Dependence of the band gap of ScTlSe2 (R-3m) on the strain along [0001] under uniaxial stress

The question here is which strain along [0001] under uniaxial stress gives ScTlSe2 (R-3m) a band gap of 0.22 eV, within 0.01 eV. It is answered by a series of revPBE calculations in GPAW. All structures had first been relaxed using PBEsol, and these calculations start from the relaxed geometries. Calculations are available only at the settings -3.6, -2.4, -1.2 and 0 %.

A first calculation at 0 % gives a value of 0.42 eV.

First run: extreme setting, value too high. Only the settings on one side remain, so -1.2 % comes next. Result: 0.35 eV.

A linear estimate from the last two results places the target near -3.4 %. The closest setting that can be used is -3.6 %, and it yields 0.22 eV.

With 0.22 eV at -3.6 %, the target of 0.22 eV is reached, and the search is complete after three runs.